Target: a mean nearest-neighbour distance of 2.052 Å for BaTiO3 (Amm2), within 0.001 Å. The setting varied is biaxial strain in the (010) plane, and each run uses PBE in VASP. Only the following settings can be calculated: -4.5, -3, -1.5 and 0 %.

The first run, at 0 %, gives 2.069 Å. Because stretching a crystal usually moves its atoms apart, a value that is too high points towards -3 %. That setting yields 2.052 Å. This is within the tolerance, so the search ends.